This search targets a lattice parameter c of 5.4468 Å (within 0.0030 Å) for Si5Sn2C (Cmm2), varying the pressure. All runs use LDA in VASP 6.6.1. Runs can be performed at 0, 1, 2, 3 and 4 GPa, but not at any intermediate setting.

Starting at 0 GPa, we obtain 5.5116 Å.

So far the value is too high. We know that pressure usually shortens the lattice parameters, so the search continues with 1 GPa and obtains 5.4963 Å.

A straight line through the last two runs reaches the target at about 4.2 GPa. The nearest available setting, 4 GPa, gives 5.4454 Å.

This lies within the tolerance, which completes the search.